## Finding a crystal with a chosen volume per atom among crystals that contain sulfur

We look for a crystal among 9 crystals that contain sulfur whose volume per atom is 24.13 Å³, to within 0.20 Å³. Each candidate is calculated in turn with rev-vdW-DF2, using VASP 6.6.1.

The following table lists the candidates together with their known mean atomic mass.

| candidate | structure | mean atomic mass (u) |
|---|---|---|
| TiSn3Se4S4 | P-3m1 | 70.68 |
| HfPtTe2S2 | Pm | 115.48 |
| TaMo3S8 | Imm2 | 60.44 |
| TaNbW2S8 | P-6m2 | 74.83 |
| HfPtSnS6 | Cm | 76.07 |
| WSn3Te7S | Pm | 122.10 |
| MoSn2S6 | R-3 | 58.41 |
| VReS4 | P-6m2 | 60.90 |
| V2Mo2Se7S | P3m1 | 73.22 |

Among crystals that contain sulfur, a higher mean atomic mass has mostly gone together with a larger volume per atom in earlier results. The search uses this as a guide.

1. A first calculation, for HfPtSnS6, yields 21.21 Å³.
2. The result lies below the target. We therefore move to a higher mean atomic mass and calculate HfPtTe2S2 (115.48 u), which yields 24.02 Å³.

This crystal is the one sought, and the search ends with two runs in total.